For Li3Sb (Fm-3m), I want the strain along [110] under uniaxial stress that puts the minimum direct gap at 2.42 eV, within 0.01 eV. The runs use PBE in ABINIT 10.8.3. Before these calculations, the structures were relaxed with PBEsol. I could only run the calculations at -1.6, -0.8, 0, +0.8 and +1.6 %.

The run at 0 % comes first and gives 2.47 eV. That is too high, and from one run I cannot tell which way to go, so I make a second run at +0.8 %. It gives 2.42 eV. This is within the tolerance, so I stopped after two runs.